Using the unnamed code with PBE+D3(BJ), I went through 10 crystals that contain zirconium one at a time to find one with a formation energy of -1.139 eV/atom, within 0.030 eV/atom. The candidates, with their mean atomic mass, which is known already:

```
candidate     structure  mean atomic mass (u)
Zr2HfSe2S4           Cm                  71.9
ZrCl4              C2/c                  46.6
Zr3Se4S2          P-3m1                  72.6
ZrHfSn4Se4S8         Cm                  73.2
ZrTiSe2S2          P3m1                  60.2
Zr3HfP4I4          P3m1                  90.3
ZrWS4             P-3m1                  67.2
ZrSi2Te8C          P3m1                  98.4
Zr3TiSe7S          P3m1                  75.5
ZrHf2Se5S            Cm                  97.2
```

The choice leans on earlier results for crystals that contain zirconium, where a higher mean atomic mass has mostly meant a higher formation energy.

ZrCl4 goes first and comes out at -1.935 eV/atom.

Too low. Going to a higher mean atomic mass, I picked ZrTiSe2S2 (60.2 u), which gives -1.363 eV/atom.

A linear estimate from the two most recent results suggests a mean atomic mass of approximately 65.5 u. The nearest remaining candidate is ZrWS4, with 67.2 u, which yields -1.132 eV/atom.

That is the one. Finished after three runs.